## A wanted band gap among crystals of space group I-4: work so far

The question is which of 15 crystals of space group I-4 has a band gap of 2.0 eV, within 0.2 eV. I answer it by calculating the candidates one after another with PBE in GPAW. Before these calculations, the structures had been relaxed with r2SCAN. The candidates are listed below with their known values of mean atomic mass.

```
candidate	mean atomic mass (u)
HfSi4C5	35
LaScNb2O8	41
ZnGa2Te4	102
SnSiO4	35
Mg4HgTe5	94
Sc2CdTe4	102
AlGaCdS4	48
MgHg4S5	99
SiGeO4	27
LaScTaNbO8	49
Al4SbAs2P	51
BPO4	18
Al2CdSe4	69
Cd4HgTe5	129
AlGaCdSe4	75
```

Earlier results for crystals of space group I-4 show that those with a higher mean atomic mass mostly have a smaller band gap, and I used this to guide my choice. Starting with Cd4HgTe5, I get 0.4 eV for the band gap. The value is too low. So the next pick is ZnGa2Te4, whose mean atomic mass is lower, at 102 u. It gives 1.2 eV. A straight line through the last two results puts the target at a mean atomic mass of about 75 u. Of the remaining candidates, AlGaCdSe4 comes nearest (75 u), and it gives 1.7 eV. From a linear estimate over the last two runs, the mean atomic mass should be about 59 u. The closest remaining candidate is Al4SbAs2P at 51 u, which gives 1.1 eV. The result for Al4SbAs2P moved away from the target, against the rule of thumb, so the mean atomic mass is not all that counts. I continue the search. Since the result is too low, I moved to HfSi4C5, whose mean atomic mass is lower at 35 u. The result is 1.8 eV. With this result, I have found the crystal I was looking for, after five runs.